The aim was to find the shear strain between [100] and [010] at which the mean nearest-neighbour distance of Co2NiRu (Cm) came to 2.470 Å, within 0.001 Å. The runs used PBEsol in VASP 6.6.1. Only a fixed set of settings was available for the simulations: 0, +0.75, +1.5 and +2.25 %.

Starting at +1.5 %, the calculation returned 2.460 Å.
The first value was too low. Without knowing which way to move, we ran a second calculation at +0.75 %, which gave 2.465 Å.
A straight line through the last two runs reached the target at about 0.00 %. The nearest available setting was 0 %, which gave 2.469 Å.
That settled it. The result lay within the tolerance, and three runs had been enough.